**Screening of films with (0001) faces for a given ionisation energy**

From a set of 9 films with (0001) faces, a crystal with an ionisation energy of 8.54 eV, within 0.20 eV, is to be found. For this, PBEsol calculations in VASP 6.6.1 are carried out on one candidate after another. The following table gives, for each candidate, the mean nearest-neighbour distance taken from earlier calculations.

```
candidate       crystal structure                   film  mean nearest-neighbour distance (Å)
Si2SO3(0001)                    –  7 Å, S at the surface                               1.6725
Na3P(0001)               P6_3/mmc                 17.5 Å                               2.8725
Li3Bi(0001)              P6_3/mmc                  8.5 Å                               2.7056
Y2O3(0001)                  P-3m1                 11.6 Å                               2.2606
GeO2(0001)                 P3_221                  7.6 Å                               1.7578
Mg2Pt3O8(0001)               R-3m                  9.7 Å                               2.0116
CdSnO3(0001)                  R-3                  5.0 Å                               2.0836
Bi2O3(0001)                  R-3c                  4.6 Å                               2.1521
SiO2(0001)                 P3_221                  7.3 Å                               1.5885
```

Earlier results show a trend for films with (0001) faces: those with a larger mean nearest-neighbour distance mostly have a lower ionisation energy. Candidates are chosen with this in mind.

1. The first candidate is GeO2(0001), with a calculated ionisation energy of 8.23 eV.
2. As the value is too low, a candidate with a smaller mean nearest-neighbour distance is selected, namely Si2SO3(0001), with 1.6725 Å. Its result is 7.14 eV.
3. Contrary to the rule of thumb, the calculation for Si2SO3(0001) moved the result away from the target. The mean nearest-neighbour distance is thus not all that matters, and further candidates are examined. Because the result lies below the target, the choice falls on a crystal with a smaller mean nearest-neighbour distance, namely SiO2(0001) (1.5885 Å). The calculated value is 8.51 eV.

The crystal thus meets the target of 8.54 eV, and the search concludes.